## Screening crystals of space group Pmmm for a target density

Among 11 crystals of space group Pmmm, the aim is a density of 6.77 g/cm³ within 0.20 g/cm³. Candidates are calculated one after another with PBE in VASP.

Below, each candidate appears with its known mean atomic mass.

```
candidate	mean atomic mass (u)
MnFePt2	125.2
Mn2Fe4CoNi	56.4
Fe3CoNi2	57.3
Cd3TeC	95.4
ZrVSi2	49.6
W3SeO12	51.4
Ta3Ge5	113.2
CoNiO2	37.4
MnFePd2	80.9
GdZn3	88.3
Si2SnPbO8	42.5
```

Guiding the choice is a trend seen in earlier results for crystals of space group Pmmm: a higher mean atomic mass mostly goes with a higher density.

A first calculation, for MnFePt2, yields a density of 14.34 g/cm³.

With the value above the target, CoNiO2 is tried next for its lower mean atomic mass of 37.4 u. The result is 6.65 g/cm³.

Since the result falls within the tolerance of the target, this crystal is the answer and the search ends.